**A crystal with the wanted Fermi velocity among crystals that contain palladium**

The task is to find, among 11 crystals that contain palladium, one with a Fermi velocity of 2.24 ×10⁵ m/s within 0.05 ×10⁵ m/s. The Fermi velocity is calculated with LDA in FLEUR, candidate by candidate. The structures used here had been relaxed with PBE.

Known mean atomic masses of the candidates:

| candidate | mean atomic mass (u) |
|---|---|
| Pd2SiGe (P4/mmm) | 78.39 |
| PdPt2 (P-3m1) | 165.53 |
| Ni3Pd (I4/mmm) | 70.62 |
| Ni2PdPt (P4mm) | 104.72 |
| Co2PdPt (Cmmm) | 104.84 |
| FeCoPd (I4mm) | 73.73 |
| CoPd (R-3m) | 82.68 |
| Fe2PdPt (P4mm) | 103.30 |
| FePd (R-3m) | 81.13 |
| CoNi2Pd (P-6m2) | 70.68 |
| Fe2CoPd (P-6m2) | 69.26 |

The choice is guided by earlier results for crystals that contain palladium: there, a higher mean atomic mass mostly means a higher Fermi velocity.

We start with CoNi2Pd. Its Fermi velocity comes out as 2.61 ×10⁵ m/s. Since the value is too high, we pick Fe2CoPd, whose mean atomic mass is lower at 69.26 u. The result is 2.27 ×10⁵ m/s. This crystal is therefore the one looked for. Search complete after two runs.